### Finding a crystal with a set density among crystals that contain silicon

Among 12 crystals that contain silicon, I am looking for one with a density of 4.02 g/cm³, within 0.20 g/cm³. I calculate the density one candidate at a time with PBEsol in CP2K 2026.2. The mean atomic mass of each candidate is already known and is listed below.

\begin{tabular}{lrr}
\hline
candidate & structure & mean atomic mass (u) \\
\hline
HfNiSi & half-Heusler & 88 \\
Si5Ge3C4 & Pm & 34 \\
NbSiBi & P4/nmm & 110 \\
HfSiO4 & F-43m & 45 \\
RuWSi3Ge & P4mm & 74 \\
SiSn2C & Cm & 69 \\
MoSiGe & Cmmm & 66 \\
SiCO4 & F222 & 17 \\
SiGeSnO6 & P2 & 35 \\
NiPtIr2Si4 & Pm & 94 \\
HfCo6Si3Ge3 & P-6m2 & 64 \\
Ta3Si4Ge2C5 & Cm & 61 \\
\hline
\end{tabular}

I used a trend from earlier results for crystals that contain silicon. Those with a higher mean atomic mass mostly also have a higher density. The first candidate is SiSn2C, with a density of 5.45 g/cm³. Since the result is too high, I moved to Ta3Si4Ge2C5, whose mean atomic mass is lower at 61 u. The result is 8.23 g/cm³. The rule of thumb failed for Ta3Si4Ge2C5, whose result moved away from the target. The mean atomic mass alone does not settle it, so the search continues. Since the result is too high, I moved to SiCO4, whose mean atomic mass is lower at 17 u. The result is 2.72 g/cm³. Drawing a straight line through the two latest results suggests a mean atomic mass of roughly 27 u. The closest remaining crystal is Si5Ge3C4, at 34 u, which yields 4.12 g/cm³. With this result, I have found the crystal I was looking for, after four runs.